**The strain along [0001] under uniaxial stress that gives Al2AsP (R3m) a chosen volume per atom**

Runs with MS2 in GPAW search for the strain along [0001] under uniaxial stress that brings the volume per atom of Al2AsP (R3m) to 21.642 Å³, within 0.010 Å³. At -0.5, 0, +0.5 and +1 % a run is possible, and at no other setting.

A first calculation at 0 % returns 21.707 Å³.

The value so far is too high. Since stretching a crystal usually gives it more volume, the next setting is −0.5 %. It gives 21.647 Å³. Here the search ends, since the result is within the tolerance.